# Identifying a crystal with a given volume per atom among crystals that contain tungsten

The task is to find, among 9 crystals that contain tungsten, a crystal whose volume per atom is 8.69 Å³, within 0.50 Å³. Each candidate is calculated in turn with PBEsol as implemented in VASP. For all candidates, the mean atomic mass is known in advance, as given in the following table.

```
candidate    structure  mean atomic mass (u)
NiPdIrWMo           Cm                 127.4
WB2             P6/mmm                  68.5
Be3WN4            Cmmm                  33.4
W3N4             Pm-3m                  86.8
WSe        zinc blende                 131.4
NbWMo             Fmm2                 124.2
WSe2          P6_3/mmc                 113.9
WS2               Pnnm                  82.7
WSe3         ReO3 type                 105.2
```

Among crystals that contain tungsten, a higher mean atomic mass has mostly gone together with a larger volume per atom in earlier results, and the choice of candidates is guided by this. A first calculation for WSe yields 21.90 Å³. The value exceeds the target, so we turn to a lower mean atomic mass and calculate WB2 (68.5 u), which yields 8.69 Å³. The search thus ends with this crystal, which meets the target within the tolerance.